This record follows a search for the pressure that brings the volume per atom of TiSiGe (Fdd2) to 14.71 Å³, within 0.03 Å³. All runs used PBE in VASP 6.6.1. Keep in mind that runs exist for 0, 1.5, 3 and 4.5 GPa only.

The search begins with a run at 4.5 GPa. The result is 14.65 Å³. We know that pressure lowers the volume per atom. With the value too low, the next run uses 3 GPa and gives 14.80 Å³. No setting reaches the target. The neighbouring settings 3 GPa and 4.5 GPa give results on either side of 14.71 Å³, but neither is within the tolerance. The closer one is 4.5 GPa, with 14.65 Å³. A straight line between the two results reaches 14.71 Å³ at about 3.9 GPa.